For MgZn5O6 (P31m), the task is to find the share of Zn replaced by Cd at which the density comes to 5.3 g/cm³, give or take 0.1 g/cm³. The runs were done with PBEsol in VASP. Since the calculations can only be done at 0, 20, 60, 80 and 100 %, the question really comes down to which of these settings gets closest.

The first run, at 20 %, gives 5.5 g/cm³. That is too high, and one run alone does not tell which way to go, so the second run is at 80 %. It gives 6.0 g/cm³.

Moving this way made things worse. Going back to the other side, at 0 %, gives 5.2 g/cm³. That is within the tolerance, so the search stops here. An interpolation between the runs puts exactly 5.3 g/cm³ at about 6.7 %.